Which of 12 crystals of space group C222 has a mean nearest-neighbour distance of 1.4742 Å, within 0.0500 Å? This is answered by calculating the mean nearest-neighbour distance of one candidate at a time, with SevenNet-0 in SevenNet 0.13.0.

Below, the candidates are listed with their mean atomic mass, which did not need to be calculated for the search.

| candidate | mean atomic mass (u) |
|---|---|
| Ti3VO8 | 26.9 |
| ZrSi2O6 | 27.0 |
| HfTiNb2O8 | 45.0 |
| TiGe2O6 | 32.1 |
| K4AuPd3Pb4 | 125.1 |
| TiC2O6 | 18.7 |
| ZrHfTi2O8 | 41.1 |
| TiSi2O6 | 22.2 |
| HfNb3O8 | 48.8 |
| Hf3VSi4Ge4 | 82.4 |
| Si2CO6 | 18.2 |
| Ta2WSi6 | 79.4 |

Among crystals of space group C222, earlier results suggest that a higher mean atomic mass mostly goes with a larger mean nearest-neighbour distance. The search uses this to choose the next candidate.

For the first candidate, Ta2WSi6, the calculation gives 2.5648 Å. To bring the result down, the search picks a crystal with a lower mean atomic mass: Si2CO6 (18.2 u). It gives 1.4898 Å. This is the crystal that was looked for, found after two runs.